Searching crystals of space group I-42d for a wanted minimum direct gap

Among 9 crystals of space group I-42d, we want one whose minimum direct gap is 5.52 eV, within 0.10 eV. The minimum direct gap comes from PBE0@PBE calculations in GPAW, one crystal at a time. The structures used here come from an earlier relaxation with PBE, which is another method. For every candidate, the mean atomic mass is known in advance. Here it is.

```
candidate  mean atomic mass (u)
GeSe2                        77
SnSe2                        92
MgSiN2                       20
AgBS2                        46
Si2GeN4                      26
InAlN2                       42
SiSe2                        62
HfS2                         81
AuBS2                        68
```

Among crystals of space group I-42d, the minimum direct gap is mostly smaller where the mean atomic mass is higher. This is known from earlier results. We choose candidates with it in mind.

Candidate 1 is InAlN2. We get a minimum direct gap of 2.97 eV.

The value is below the target. So the next crystal should have a lower mean atomic mass. MgSiN2 has 20 u, and it gives 5.61 eV.

This matches the target of 5.52 eV. The search ends here.